Task: find the biaxial strain in the (001) plane at which InP (zinc blende) has a band gap of 0.57 eV ± 0.01 eV, using PBE in Elk 10.4.9. Before the property calculations, each structure was relaxed with PBEsol. Runs can be done only at -2, -1, 0, +1 and +2 %.

Starting point: +2 %, giving 0.46 eV. With the starting setting at one end of the range giving too low a value, all remaining candidates lie on one side. Running +1 % gives 0.57 eV. The result is close enough to 0.57 eV, and the search ends here.